To find the strain along the line at right angles to a shortest lattice vector under uniaxial stress that gives Ga2InTeSe2 (single layer) a mean nearest-neighbour distance of 2.529 Å within 0.001 Å, I ran a series of PET-OMAD-S calculations with UPET 0.3.1. I could run the calculations only at the following settings: 0, +1, +2 and +3 %.

The first run, at +1 %, gave 2.532 Å. The last result was too high, and because stretching a crystal usually moves its atoms apart, the following run used 0 %. It returned 2.529 Å. With this value inside the tolerance, I ended the search, having made two runs.